### Ba2NbInO6 (P4/mmm): finding the biaxial strain in the (001) plane that gives the wanted band gap

We want the band gap of Ba2NbInO6 (P4/mmm) to be 0.329 eV, give or take 0.004 eV. The setting we change is the biaxial strain in the (001) plane. Each run is a vdW-DF2 calculation in SIESTA 5.4.2. The crystal structures were relaxed beforehand with a different method, PBE. Keep the available settings in mind. They are -1, -0.5, 0, +0.5 and +1 %, and nothing in between.

Our first setting is -1 %. It gives 0.261 eV. The first run sat at one end of the settings, and the value was too low. There is nowhere to go but the other way. So the next run uses 0 %, which gives 0.308 eV.

From the last two runs, a linear estimate puts the target at about +0.45 %. We take +0.5 %, the closest available. It gives 0.329 eV. The search ends here, after three runs, since this result meets the target within the tolerance.

For reference, the table collects every run described so far. They appear in the order they were made.

```
strain (%)  band gap (eV)
-1                  0.261
0                   0.308
0.5                 0.329
```